This search goes through 10 crystals that contain zirconium looking for a band gap of 2.756 eV (tolerance 0.100 eV). Each candidate is calculated on its own, using PBEsol in SIESTA 5.4.2.

Each candidate's formation energy is known from previous calculations and listed below.

```
candidate       structure  formation energy (eV/atom)
Zr2HfSiS8            Pmm2                      -1.060
ZrCu            CsCl type                      -0.098
Zr2HfN3              Immm                      -2.180
Ba2CaZrHf2O9         Amm2                      -3.591
Zr2HfTiO8            Amm2                      -3.459
Ba2ZrPbO6            I4/m                      -2.683
Zr2NbN3             P-3m1                      -1.925
Zr3TaSi3Ge           Pmm2                      -0.545
Zr3Hf2O10            C2/m                      -3.621
Zr2Hf2Si3GeO16      P-4m2                      -3.102
```

For crystals that contain zirconium, past results show formation energy and band gap mostly moving in opposite directions: a higher formation energy, a smaller band gap. That steers the search.

The first run is Zr3Hf2O10, giving 3.363 eV. The last result is above the target, so the search moves to a higher formation energy. Zr2HfTiO8, with -3.459 eV/atom, gives 2.770 eV. This is the crystal we were looking for, found after two runs.